Target elastic constant C11 in crystals that contain zinc

This search looks for an elastic constant C11 of 125.3 GPa, within 9.0 GPa, among 11 crystals that contain zinc. Each candidate is calculated in turn, using MACE-MPA-0 in MACE. Earlier calculations give the mean nearest-neighbour distance of every candidate. The values are listed below.

| candidate | structure | mean nearest-neighbour distance (Å) |
|---|---|---|
| LaZnPt2 | P6_3/mmc | 2.7847 |
| Zn3CdO4 | P4/mmm | 2.1233 |
| ZnCo3C | Pm-3m | 2.0221 |
| ZrZnCu2Se4 | I-42m | 2.4737 |
| Zn3HgSe2S2 | P3m1 | 2.4468 |
| SrZnAl2As | P3m1 | 2.6519 |
| Zn3TeSeS | P3m1 | 2.4553 |
| ZrZn4As2P2 | P4/mmm | 2.4924 |
| Mg2ZnCuO4 | P4/mmm | 2.1237 |
| Zn6TeSe4S | P3m1 | 2.4722 |
| Mg3Zn2O5 | R-3m | 2.1322 |

For crystals that contain zinc, earlier results link the two properties. Those with a larger mean nearest-neighbour distance mostly have a lower elastic constant C11. The next candidate is chosen on this basis.

First candidate: ZnCo3C. Result: 369.1 GPa.

Too high. We pick a candidate with a larger mean nearest-neighbour distance, SrZnAl2As (2.6519 Å). The result is 59.7 GPa.

The last two results give a linear estimate: a mean nearest-neighbour distance of about 2.5184 Å. Of the candidates left, ZrZn4As2P2 is closest, at 2.4924 Å. It gives 120.6 GPa.

This crystal is the match. The search took three runs.